What we want is the pressure at which SrCaHf2O6 (P4/mmm) has a mean nearest-neighbour distance of 2.1704 Å, give or take 0.0020 Å. To find it, we run optB88-vdW calculations in CP2K. Here the choice is fixed in advance: a run is possible at 0, 2.5, 5 and 10 GPa and at no other setting.

Starting with 2.5 GPa, the result is 2.2000 Å. So far the result is too high. We know that pressure usually brings the atoms closer together. That points us to 10 GPa, which comes out at 2.1717 Å. Close enough to 2.1704 Å, and the search ends after two runs.